### Band gap across crystals that contain selenium: locating a wanted value

Our target is a band gap of 0.330 eV, with a tolerance of 0.050 eV, somewhere among 9 crystals that contain selenium. We calculate the candidates one by one with WC in FLEUR. Before these calculations, the structures had been relaxed with r2SCAN.

To guide the choice, here is the mean atomic mass of every candidate, known before the search.

```
candidate           mean atomic mass (u)
PdPt3Te5Se3 (R3)                   130.5
Zr4Se5S3 (P1)                       71.3
BeCd3SeS3 (R3m)                     65.2
Rb2Cu2TeSe (P4mm)                   84.1
CdSn2Pb3Se6 (Cmmm)                 120.4
Ga2In2Te3Se (Fmm2)                 103.9
GaSe (rock salt)                    74.3
SnPb2Se3 (P-3m1)                   128.3
Ca3PbSe4 (Pmmm)                     80.4
```

In earlier results for crystals that contain selenium, the band gap has mostly been smaller where the mean atomic mass is higher, so the mean atomic mass serves as a guide for picking candidates. We start with BeCd3SeS3, which gives 1.369 eV. The result is above the target. We move to a crystal with a higher mean atomic mass, Ga2In2Te3Se at 103.9 u, and obtain 0.186 eV. Since the value is too low, we pick Rb2Cu2TeSe, whose mean atomic mass is lower at 84.1 u. The calculation gives 0.324 eV. That settles it after three runs: this crystal is the one we were looking for.